Tuning the in-plane stress of Si7C (Cm) by biaxial strain in the (001) plane

Using LAMMPS with Tersoff, runs at several values of the biaxial strain in the (001) plane are made until the in-plane stress of Si7C (Cm) is within 0.3 GPa of −2.9 GPa. Runs are available only at the following settings: -1.5, -0.75, +0.75 and +1.5 %.

The first calculation is done at +0.75 % and comes out at 1.3 GPa. So far the result is too high. It is known that more stretching needs more tensile stress, which points the search toward −0.75 %. That run gives −1.4 GPa. The last two runs, joined by a straight line, give an estimate of about −1.58 %. The next run therefore goes to −1.5 %, the nearest available setting, giving −2.8 GPa. This is close enough to −2.9 GPa, so no further runs are needed.